The aim is to find the thickness of a film with (001) faces at which ZrC (rock salt) has a mean nearest-neighbour distance of 2.304 Å, within 0.004 Å. Each run is a PET-OMat-S calculation in UPET. The available settings are 4.7, 9.4, 14.1 and 18.8 Å, and runs at any other setting are not possible.

Starting at 14.1 Å gives 2.312 Å.

Since one run cannot show the direction, and the value is above the target, the next run is at 4.7 Å. It yields 2.231 Å.

The target lies between the results at 4.7 Å and 14.1 Å, so the next run is at 9.4 Å. It gives 2.302 Å.

This is within the tolerance, and the search ends after three runs.